**Search over thickness of a film with (010) faces for a chosen mean nearest-neighbour distance of AgAu (Pmmn)**

The target is a mean nearest-neighbour distance of 2.8013 Å for AgAu (Pmmn), with a tolerance of 0.0008 Å. The setting varied is the thickness of a film with (010) faces. Each run uses EAM in LAMMPS. Calculations are available only at 6.1, 8.1, 10.1 and 12.1 Å.

At 6.1 Å, the first run gives 2.7854 Å. The first run used an extreme setting. Its value was too low. Only settings on one side remain. The next run uses 8.1 Å. It gives 2.7861 Å. Further in the same direction lies 10.1 Å. The run there gives 2.7952 Å. The last step went the right way but not far enough. The next run is at 12.1 Å, further on. It gives 2.8017 Å. The result matches the target of 2.8013 Å within the tolerance. No further run is needed.